Tuning the density of WMoN2 (P-6m2) through the biaxial strain in the (0001) plane

The density of WMoN2 (P-6m2) is to be brought to 12.830 g/cm³, within 0.040 g/cm³, by choice of the biaxial strain in the (0001) plane. Runs at several settings are calculated with PBEsol in Quantum ESPRESSO. Runs can be performed at the following settings only: -2.4, -1.2, 0, +1.2 and +2.4 %.

A first run at +2.4 % gives 12.518 g/cm³. Because stretching a crystal usually lowers its density, a value that is too low indicates on which side the next setting should lie. The setting +1.2 % was taken and yielded 12.736 g/cm³. The value moved toward the target without reaching it. Going further, to 0 %, gives 12.956 g/cm³. Since no setting lies between 0 % and +1.2 %, and neither of their results is within the tolerance of the target, the search stops here. The target of 12.830 g/cm³ is bracketed by the two results. The closest result is 12.736 g/cm³, at +1.2 %, and a straight-line estimate gives about +0.7 % for 12.830 g/cm³.